Out of 10 crystals of two elements, which one has a volume per atom of 8.8 Å³ (within 0.9 Å³)? To find out, we calculated the volume per atom for the candidates one after the other, using PBEsol+D4 in VASP.

The table below lists the mean atomic mass of each candidate, which we already know.

<table>
<tr><th>candidate</th><th>structure</th><th>mean atomic mass (u)</th></tr>
<tr><td>Al2Cu</td><td>I4/mcm</td><td>39.17</td></tr>
<tr><td>MnO2</td><td>P-3m1</td><td>28.98</td></tr>
<tr><td>Al2O3</td><td>R-3c</td><td>20.39</td></tr>
<tr><td>BN</td><td>zinc blende</td><td>12.41</td></tr>
<tr><td>TaP</td><td>I4_1md</td><td>105.96</td></tr>
<tr><td>ZnS</td><td>P6_3mc</td><td>48.72</td></tr>
<tr><td>PbTe</td><td>rock salt</td><td>167.40</td></tr>
<tr><td>CdSe</td><td>wurtzite</td><td>95.69</td></tr>
<tr><td>TiPd3</td><td>Fm-3m</td><td>91.78</td></tr>
<tr><td>BaS</td><td>rock salt</td><td>84.70</td></tr>
</table>

Among crystals of two elements, earlier results show that a larger volume per atom is mostly found where the mean atomic mass is higher. This guided our choice.

We started with BN, which gives 5.8 Å³. This is lower than we want, so we went to MnO2, whose mean atomic mass of 28.98 u is higher. We get 10.3 Å³. The linear estimate from the last two results is a mean atomic mass of about 23.46 u. We chose Al2O3, the nearest of those left at 20.39 u, and got 8.5 Å³. So this is the crystal we were looking for.